The aim is to find the share of Br replaced by I at which the density of CuBr (zinc blende) reaches 5.449 g/cm³, within 0.030 g/cm³. Calculations with PET-OMAD-S in UPET answer this. Only the settings 0, 25, 50, 75 and 100 % were available for the runs.

At 25 %, the calculation yields 5.619 g/cm³. The result is above the target. With only one point, the direction is unknown. A run at 50 % gives 5.757 g/cm³. Reversing direction, we run at 0 %. It returns 5.463 g/cm³. The result falls within the tolerance. In total, the search took three runs.